Using SevenNet-0+D3(BJ) in SevenNet 0.13.0, we search for the pressure that brings the volume per atom of AlGa3O6 (Cm) to 10.33 Å³, accepting any result within 0.02 Å³. Only the settings 0, 2, 4 and 8 GPa are available for runs.

The search begins at 4 GPa, with a result of 10.22 Å³.

Our current value was too low. Physics helps here: pressure lowers the volume per atom. That fixes the side of the next setting, 2 GPa, and the run there gave 10.34 Å³.

This result is inside the tolerance, so the search is complete.